Locating a given effective hole mass among crystals that contain carbon

This entry documents a search among 11 crystals that contain carbon for an effective hole mass of 1.62 mₑ (tolerance 0.04 mₑ), evaluating candidates individually with PBEsol in Quantum ESPRESSO 7.5. The table below lists, for each candidate, the band gap obtained in earlier calculations.

```
candidate         band gap (eV)
Si2SnC3 (I-4m2)            1.04
Si2GeC3 (P6_3mc)           1.83
Si2C3 (I-4m2)              1.00
Si3PbC4 (P3m1)             0.41
SnC (R3m)                  0.88
Si3CO8 (Cmmm)              2.14
MgBe7C4 (P-43m)            0.90
Si3GeC4 (P3m1)             1.88
CdCO3 (R-3c)               2.75
Si3SnC4 (P-43m)            1.69
SiGe3C4 (P-43m)            1.65
```

In earlier results for crystals that contain carbon, the effective hole mass was mostly larger when the band gap was larger. This tendency is used to select among the candidates.

The first candidate is Si2C3, with an effective hole mass of 0.57 mₑ.

This result is too low. A crystal with a larger band gap is therefore next. This is CdCO3, with a band gap of 2.75 eV. It gives 1.61 mₑ.

This crystal is the one that was sought, and the search ends here.